Finding the share of Ga replaced by Al at which GaAs (zinc blende) reaches a target maximum zone-centre vibration frequency

Calculations with r2SCAN in the unnamed plane-wave code are used to determine the share of Ga replaced by Al at which the maximum zone-centre vibration frequency of GaAs (zinc blende) equals 268 cm⁻¹, within a tolerance of 6 cm⁻¹. Only the settings 0, 25, 50, 75 and 100 % can be used in the calculations.

At 75 %, the calculation yields 380 cm⁻¹.

The result exceeds the target. With only one run, the direction is not yet known, so 50 % is tried next, giving 374 cm⁻¹.

The last step went in the right direction but not far enough, so the next run is made further on, at 25 %. It gives 360 cm⁻¹.

The result approached the target but did not reach it. The next run, at 0 %, gives 265 cm⁻¹.

This agrees with the target of 268 cm⁻¹ within the tolerance, which concludes the search after four runs.